# Solving for biaxial strain in the (11-20) plane: the volume per atom of GaN (wurtzite)

For GaN (wurtzite), we search for the biaxial strain in the (11-20) plane at which the volume per atom equals 11.16 Å³ within 0.03 Å³. All runs use Tersoff in LAMMPS. Runs are possible at -1.5, 0, +1.5 and +3 %, and at no other setting.

The first run, at 0 %, gives 11.38 Å³.

The current result is too high. We use the fact that stretching a crystal usually gives it more volume and choose -1.5 % as the next setting. This run gives 11.18 Å³. We accept this result, since it falls within the tolerance around the target 11.16 Å³. The search ends after two runs.